Which of these 11 crystals of space group P3m1 has a volume per atom of 14.01 Å³, to within 0.60 Å³? We find out by calculating candidates one after another with PET-OMat-S in UPET.

The table gives the mean atomic mass of each candidate, which is known in advance.

```
candidate   mean atomic mass (u)
Ta2W3MoN6                   91.1
ZrV2CN2                     38.9
CdCuO2                      52.0
ZrNb2CN2                    52.8
NiAuSnBi                   145.8
ZrCr3CN3                    37.7
Si5Ge5Sn2                   61.7
NaLiNbSe2                   56.2
Zn3SeS2                     56.5
Mg2Pb2SeS3                  79.8
ZrHfTi2W8                  153.0
```

Among crystals of space group P3m1, those with a higher mean atomic mass mostly have a larger volume per atom as well, judging by earlier results. That shapes which candidate we try. Starting with Zn3SeS2, we get a volume per atom of 21.31 Å³. Above target, so on to ZrCr3CN3, where the mean atomic mass is lower (37.7 u). It gives 9.34 Å³. A linear estimate from the last two points lands at about 45.0 u for mean atomic mass. The closest remaining candidate is ZrV2CN2 (38.9 u), which gives 10.08 Å³. Since the value is too low, we try NaLiNbSe2, which has a higher mean atomic mass of 56.2 u. Result: 22.46 Å³. From the last two runs, a linear estimate suggests a mean atomic mass near 44.4 u. CdCuO2 is closest among the rest at 52.0 u, and it comes out at 14.05 Å³. So this is the one, and the search ends here.